The aim is to find the strain along [0001] under uniaxial stress at which CaZn2P2 (P-3m1) has a band gap of 1.08 eV to within 0.01 eV, using r2SCAN in GPAW 26.7.0. The geometries used here come from an earlier relaxation with PBEsol. Only -3, -2, -1 and 0 % can be used as settings for the runs.

We started at 0 %, which gives 1.11 eV. Starting from an extreme setting gave a value above the target. That leaves only the settings on one side, and −2 % comes next, at 1.01 eV. From the last two runs, a linear estimate gives roughly −0.6 %. The run at −1 %, the closest available, yields 1.08 eV. Close enough to 1.08 eV, so the search is complete.

All runs are collected in the following table, in the order in which they were performed.

| strain (%) | band gap (eV) |
|---|---|
| 0 | 1.11 |
| −2 | 1.01 |
| −1 | 1.08 |